**Tuning the volume per atom of Ti (bcc) by changing the pressure**

Suppose we need the volume per atom of Ti (bcc) to be 16.635 Å³, to within 0.030 Å³. At which pressure does that happen? Calculations with EAM in LAMMPS can tell us. You cannot pick any value you like here. Runs are possible at 0, 1.5, 3 and 6 GPa, and at no other settings.

To begin, a run at 0 GPa yields 16.810 Å³. So far the value is too high. Since pressure lowers the volume per atom, the next setting should lie on the side this points to, so we try 3 GPa. It gives 16.494 Å³.

Next, we draw a straight line through the last two points. It meets the target near 1.7 GPa, so we run at 1.5 GPa, the closest setting, and get 16.646 Å³. Here the result matches the target of 16.635 Å³ within the tolerance, and the search ends.

For reference, here are all the runs from this walkthrough, listed in the order they were carried out.

| pressure (GPa) | volume per atom (Å³) |
|---|---|
| 0 | 16.810 |
| 3 | 16.494 |
| 1.5 | 16.646 |